Out of 9 crystals that contain carbon, we wanted the one whose volume per atom is 12.160 Å³, give or take 0.300 Å³. Each candidate was calculated in turn with GFN1-xTB, using tblite 0.8.0. Before starting, we already had the mean atomic mass for all candidates, given in the following table.

| candidate | mean atomic mass (u) |
|---|---|
| GeC (P-6m2) | 42.32 |
| SiC (Cm) | 20.05 |
| HfV3C4 (Pm-3m) | 47.42 |
| Si4GeC5 (Cm) | 24.50 |
| Ti6CN5 (P2/m) | 30.77 |
| HfSi4C5 (P3m1) | 35.09 |
| SiC3 (P3m1) | 16.03 |
| Si4Ge4SnC (Cm) | 53.36 |
| Si5Ge3SnC3 (P3m1) | 42.75 |

The choice is guided by earlier results for crystals that contain carbon: in those, a higher mean atomic mass mostly came with a larger volume per atom.

1. The first candidate is Ti6CN5, and its volume per atom comes out at 9.305 Å³.
2. Too low, so the next choice is a crystal whose mean atomic mass is higher. That is GeC, at 42.32 u, and it comes out at 12.906 Å³.
3. That is too high, so the next candidate should have a lower mean atomic mass: HfSi4C5, with a mean atomic mass of 35.09 u. It gives 12.276 Å³.

This crystal is the answer, since its result is within the tolerance of the target.